Finding the share of C replaced by Ge that gives Sn3C5 (P-43m) the wanted formation energy

Here the target is a formation energy of 1.1074 eV/atom for Sn3C5 (P-43m), within 0.0600 eV/atom, and the quantity we vary is the share of C replaced by Ge. Calculations are done with PBEsol in VASP 6.6.1. Keep in mind that calculations are available only at 0, 40, 60, 80 and 100 %, so the answer has to be one of these settings.

The calculation at 40 % comes out at 0.6741 eV/atom. The value is below the target. With only one point we cannot yet tell the direction, so we try 60 %, which gives 0.6242 eV/atom. Moving away from the target tells us to reverse. A run at 0 % yields 1.1401 eV/atom. The result lies within the tolerance, and we are done. Interpolated between the runs we made, the setting for exactly 1.1074 eV/atom is about 2.8 %.